Among 13 crystals that contain indium, I look for one whose minimum direct gap is 1.49 eV within 0.07 eV. Each candidate gets its own PBE calculation in SIESTA. The table gives the volume per atom of each candidate, taken from earlier calculations.

| candidate | volume per atom (Å³) |
|---|---|
| In8AsP7 (Cm) | 27.2 |
| ScInN2 (P-4m2) | 15.5 |
| Al3In2Sb5 (R3m) | 32.9 |
| Sr2NbInN4 (C2/m) | 14.6 |
| GaIn3P4 (R3m) | 25.3 |
| In4AsP3 (Amm2) | 27.6 |
| Al2GaInSb4 (P-4m2) | 32.0 |
| AlGa4InAs6 (Cm) | 25.0 |
| GaInS2 (I222) | 24.1 |
| LaInO3 (Pnma) | 14.7 |
| MgZn2In2O6 (R3m) | 13.4 |
| ScIn3N4 (P3m1) | 16.0 |
| ScGaInN3 (P3m1) | 11.6 |

In earlier results for crystals that contain indium, the minimum direct gap mostly went down when the volume per atom went up. This guides the search.

1. The first candidate is ScIn3N4, with a minimum direct gap of 0.55 eV.
2. That is too low, so I take a crystal with a smaller volume per atom next: ScGaInN3, whose volume per atom is 11.6 Å³. It gives 1.45 eV.

That matches the target of 1.49 eV within the tolerance, and I stop after two runs.